### The refractive index of crystals that contain lithium and a search for a target value

We have 12 crystals that contain lithium to choose from. We want one with a refractive index of 1.81, give or take 0.03. Each candidate is calculated in turn with LDA in Quantum ESPRESSO. Before these calculations, the structures had been relaxed with PBEsol.

Earlier calculations give the band gap of each candidate. Here they are.

| candidate | structure | band gap (eV) |
|---|---|---|
| LiCl | rock salt | 6.211 |
| LiBr | wurtzite | 4.632 |
| LiAlO2 | P4_12_12 | 4.630 |
| Li9PN2 | R-3m | 0.971 |
| Li3N | P6/mmm | 1.128 |
| LiBO2 | I-42d | 7.027 |
| LiAlO2 | R-3m | 6.407 |
| Cs2LiLaCl6 | Fm-3m | 4.820 |
| LiF | rock salt | 9.033 |
| CsRbLiInCl6 | F-43m | 2.712 |
| LiH | rock salt | 2.587 |
| LiO | P6_3/mmc | 2.120 |

Among crystals that contain lithium, a larger band gap mostly goes with a lower refractive index, according to earlier results. That helps us pick the next candidate. First up is Li9PN2, with a refractive index of 2.41. We are above the target. So we look for a larger band gap. LiCl, at 6.211 eV, gives 1.76. The result is too low. We move to a smaller band gap and take Cs2LiLaCl6 (4.820 eV). It gives 1.75. Cs2LiLaCl6 moved us away from the target. The band gap alone does not decide the result. The search continues. We are below the target. So we look for a smaller band gap. LiAlO2 (P4_12_12), at 4.630 eV, gives 1.67. This is further from the target than before, even though LiAlO2 (P4_12_12) was chosen by the rule of thumb. Clearly the band gap is not the only thing that matters. We keep going. We are below the target. So we look for a smaller band gap. CsRbLiInCl6, at 2.712 eV, gives 1.79. That is close enough to 1.81. This crystal is the one we wanted.